Screening of crystals of space group I4/mmm that contain germanium for a given bulk modulus

Among 8 crystals of space group I4/mmm that contain germanium, we searched for one with a bulk modulus of 185 GPa to within 6 GPa. Each candidate was calculated in turn with PET-OMAD-S as implemented in UPET 0.3.1.

Previous calculations give the formation energy of all candidates. They are summarised in the table that follows.

| candidate | formation energy (eV/atom) |
|---|---|
| NbGe2 | −0.36 |
| SrCd2Ge2 | −0.34 |
| WGe2 | −0.03 |
| CaRh2Ge2 | −0.84 |
| MoGe2 | −0.24 |
| W3Ge4 | 0.00 |
| Ge3Te2S | −0.10 |
| W2Ge3 | 0.13 |

Among crystals of space group I4/mmm that contain germanium, a higher formation energy mostly goes with a higher bulk modulus, according to earlier results. We use this to guide the search.

W3Ge4 was calculated first and gave a bulk modulus of 200 GPa. Since the value was above the target, we chose a crystal with a lower formation energy. The choice was Ge3Te2S, at −0.10 eV/atom, which gave 54 GPa. Drawing a straight line through the last two results gives a formation energy of about −0.01 eV/atom for the target. We chose WGe2, at −0.03 eV/atom, and obtained 187 GPa. It is therefore the crystal that was looked for. The search required three runs.